We have 11 point defects in crystals that contain boron, and we want to find one with a defect formation energy of 4.581 eV, within 0.200 eV. The defect formation energy is calculated with PET-OMat-S+D3(BJ) in UPET, one candidate at a time.

Earlier calculations give us the maximum shift of a host atom of every candidate. These values are collected in the following table.

| candidate | crystal structure | defect | max. shift of a host atom (Å) |
|---|---|---|---|
| BAs | zinc blende | B vacancy, cell of 53 atoms | 0.060 |
| Al2GaB3N6 | Cm | N vacancy (next to 2 Al and 2 B), cell of 35 atoms | 0.308 |
| Al3GaB2N6 | Cm | N vacancy (site 6 of 6), cell of 35 atoms | 0.325 |
| SrB6 | Pm-3m | B vacancy, cell of 55 atoms | 0.053 |
| AlBPN | P-6m2 | B-on-P antisite, cell of 36 atoms | 0.152 |
| AlB2P3 | P3m1 | P-on-B antisite (site 2 of 2), cell of 24 atoms | 0.206 |
| BP | I-4m2 | P-on-B antisite, +1.6% biaxial strain in the (001) plane, cell of 32 atoms | 0.205 |
| B6As | R-3m | B-on-As antisite, cell of 28 atoms | 0.264 |
| Sr2MgB2S6 | C2/m | Sr vacancy, cell of 32 atoms | 1.036 |
| Al2GaB3P3N3 | P-62m | P vacancy, cell of 35 atoms | 0.170 |
| Al3BN4 | Cmc2_1 | Cu interstitial, cell of 33 atoms | 0.899 |

Earlier results for point defects in crystals that contain boron show that those with a larger maximum shift of a host atom mostly have a higher defect formation energy as well. We can use this to guide our choice among the candidates. We begin the search with the B vacancy in BAs. The result is 2.000 eV. Too low. So the next pick has a larger maximum shift of a host atom. The N vacancy in Al3GaB2N6, with 0.325 Å, gives 4.631 eV. Because this result is within the tolerance, this crystal is the one we were looking for.